Question: at which share of Al replaced by Ga does the band gap of AlN (rock salt) reach 1.369 eV, within 0.100 eV? Calculations with PBEsol in VASP 6.6.1 answer it. Runs are possible only at the following settings: 0, 25, 50, 75 and 100 %.

Starting at 50 %, the result is 1.048 eV. Too low. With one run the direction is unknown, so a second run is made at 75 %. It gives 0.807 eV. A linear estimate from the last two runs gives about 17 %. The next run uses the nearest setting, 25 %, and gives 1.788 eV. No setting meets the target. 25 % and 50 % are neighbours whose results bracket 1.369 eV, but neither lies within the tolerance. The closer is 50 %, with 1.048 eV. A straight line between the two reaches 1.369 eV at about 39 %.